Problem: at which pressure does the band gap of WTeS (R3m) reach 0.36 eV, within 0.01 eV? Calculations with PBE+D3(BJ) in VASP 6.6.1 answer this. The set of settings for which results can be obtained is limited to 0, 1, 2 and 4 GPa.

Starting at 0 GPa gives 0.52 eV.
The first run used a setting at one end of the range, and its value was too high. Only settings on one side remain, so the next run uses 2 GPa. It gives 0.43 eV.
Fitting a straight line to the last two runs gives roughly 3.6 GPa. The closest setting is 4 GPa, where the value is 0.36 eV.
The result lies within the tolerance, and the search stops here, after three runs.